### A search over films that contain magnesium for a target surface energy

The search runs over 15 films that contain magnesium. The target surface energy is 0.7 J/m², within 0.1 J/m². One candidate at a time gets a PBE calculation in Quantum ESPRESSO. We start from what earlier calculations give us. That is the mean nearest-neighbour distance of every candidate, listed below.

```
candidate         crystal structure    film  mean nearest-neighbour distance (Å)
MgZnCdTe3(11-20)               P3m1   9.1 Å                                 2.71
LiMg2(0001)                P6_3/mmc  15.1 Å                                 3.09
Mg2MnB6(001)                   C2/m  12.4 Å                                 1.91
MgZnF4(100)                 P-42_1m   4.7 Å                                 1.95
MgTiCu2(110)                 P4/mmm   4.4 Å                                 2.53
MgSiN2(100)                  Pna2_1   5.3 Å                                 1.75
MgRh(110)                 CsCl type   4.4 Å                                 2.66
MgZnO2(110)                  P4/mmm   8.6 Å                                 2.13
MgO(110)                  rock salt   9.0 Å                                 2.05
MgZnCdO3(11-20)                P3m1   4.7 Å                                 1.95
MgZnSeS(11-20)                 P3m1   4.1 Å                                 2.34
MgPb3(11-20)                  P-6m2   3.5 Å                                 3.19
MgTi2O5(010)                   Cmcm   9.8 Å                                 1.87
MgHf2IN3(110)                P4/mmm   9.0 Å                                 2.27
MgTe(10-10)                wurtzite   4.0 Å                                 2.74
```

Among films that contain magnesium, earlier results link the two properties. A larger mean nearest-neighbour distance mostly comes with a lower surface energy. That guides the next choice.

First up is MgZnCdO3(11-20), which gives 1.2 J/m². Above target. We go to MgZnSeS(11-20), with its larger mean nearest-neighbour distance of 2.34 Å, and get 0.3 J/m². A linear estimate from the last two points says the mean nearest-neighbour distance should be about 2.17 Å. The closest remaining candidate is MgZnO2(110), with 2.13 Å. Its result is 0.7 J/m². This meets 0.7 J/m² within the tolerance. So the search has found its crystal.